At which biaxial strain in the (001) plane does the mean nearest-neighbour distance of SrZrZn4Sb4 (P2/m) come to 2.747 Å, within 0.001 Å? Calculations with PBEsol in VASP answer the question. A run is possible at -1.5, 0, +1.5 and +3 %, and at no setting in between or beyond.

At 0 %, the first calculation yields 2.736 Å. The value so far is too low. Since stretching a crystal usually moves its atoms apart, the search moves to +1.5 %, which gives 2.747 Å. The result is close enough to the target, and no further run is needed.